**Finding the biaxial strain in the (001) plane that gives TiNbV2Si8 (Pmm2) a target strain normal to the plane**

Target: a strain normal to the plane of -1.85 % ± 0.20 % for TiNbV2Si8 (Pmm2). The setting varied is biaxial strain in the (001) plane, and each run is an r2SCAN calculation in VASP 6.6.1. The available settings are limited to -2, -1, +1 and +2 %.

A first calculation at -1 % returns 0.88 %. It is known that a crystal that is stretched in a plane usually gets thinner across it. As the value at this point was too high, +2 % was chosen next and returned -1.90 %.

The value is accepted, being within the tolerance, and the search ends. By interpolation, the value of exactly -1.85 % corresponds to roughly +1.95 %.